This section describes a search for the biaxial strain in the (100) plane that brings the minimum direct gap of BiSbTe2S (Cm) to 0.22 eV, within a tolerance of 0.01 eV. All runs used PBE+D3(BJ) in VASP 6.6.1. Runs could be performed only at -1.6, -0.8, 0, +0.8 and +1.6 %.

The first run, at +1.6 %, gives 0.20 eV. Because the first run was made at an extreme setting and its value came out too low, the search can move in one direction only. With +0.8 %, the result is 0.23 eV.

The result falls within the tolerance, which completes the search after two runs. If one interpolates between the runs, 0.22 eV is reached exactly at roughly +1.067 %.